To identify a crystal with a mean nearest-neighbour distance of 1.94 Å (tolerance 0.03 Å) among 9 crystals that contain zirconium, SCAN calculations were run in VASP 6.6.1 for one candidate at a time.

The mean atomic mass was already known for every candidate and is listed below.

| candidate | structure | mean atomic mass (u) |
|---|---|---|
| ZrGe2SnO8 | Cmmm | 40.27 |
| ZrAl2PbO6 | R32 | 44.84 |
| ZrN | NiAs type | 52.62 |
| ZrSi4GeN8 | F-43m | 27.73 |
| ZrSeS | Imma | 67.42 |
| ZrWO5 | I4mm | 50.72 |
| ZrRu2 | P6_3/mmc | 97.79 |
| ZrC | zinc blende | 51.62 |
| ZrVN2 | P4/mmm | 42.55 |

Candidates were selected using the trend found earlier for crystals that contain zirconium: a higher mean atomic mass mostly came with a larger mean nearest-neighbour distance. For ZrC, the first crystal calculated, the result was 2.20 Å. The next candidate, ZrGe2SnO8, was chosen for its lower mean atomic mass of 40.27 u, because the previous value was too high. It gave 1.93 Å. This crystal was therefore the one sought, and the search ended.